**Search over biaxial strain in the (001) plane for a wanted mean nearest-neighbour distance of YNiBi (half-Heusler)**

Sought: the biaxial strain in the (001) plane at which YNiBi (half-Heusler) has a mean nearest-neighbour distance of 2.78 Å, within 0.01 Å. Calculations with revPBE in SIESTA 5.4.2. Runs are possible only at -3, -1.5, 0, +1.5 and +3 %.

At +3 %: 2.86 Å. The value so far is too high. Since stretching a crystal usually moves its atoms apart, the next setting is 0 %, which gives 2.82 Å.

The last two runs, joined by a straight line, put the target near −3.0 %. At −3 %, the closest setting available: 2.78 Å. The search is complete after three runs, as this result lies within tolerance.